To find which of 9 crystals that contain lead has a mean nearest-neighbour distance within 0.040 Å of 3.187 Å, I calculated the candidates in turn with SCAN, using VASP.

Here are the candidates with their mean atomic mass, which I had beforehand:

| candidate | structure | mean atomic mass (u) |
|---|---|---|
| SrPbO2 | P4/mmm | 81.70 |
| Sr3PbO4 | Pm-3m | 66.76 |
| CsPbI3 | cubic perovskite | 144.16 |
| InPb | R-3m | 161.01 |
| PbTe | NiAs type | 167.40 |
| GePbO4 | Cmmm | 57.30 |
| AgPb | P4/mmm | 157.53 |
| VPbS3 | cubic perovskite | 70.86 |
| SiSn2Pb5 | R3m | 162.69 |

The choice was guided by earlier results on crystals that contain lead: those with a higher mean atomic mass mostly also have a larger mean nearest-neighbour distance.

First up was VPbS3, at 2.511 Å. Too low. Next I took CsPbI3, whose mean atomic mass is higher (144.16 u), and got 3.425 Å. That was too high. I tried SrPbO2 next, with a mean atomic mass of 81.70 u, which is lower, and found 2.579 Å. After three runs, I have to stop the search without a match. Going by the results so far and the rule I used to pick candidates, the crystal we want should have a mean atomic mass between 81.70 u and 144.16 u, but none of the candidates I haven't tried yet falls in that range. The closest I got was CsPbI3's, at 3.425 Å.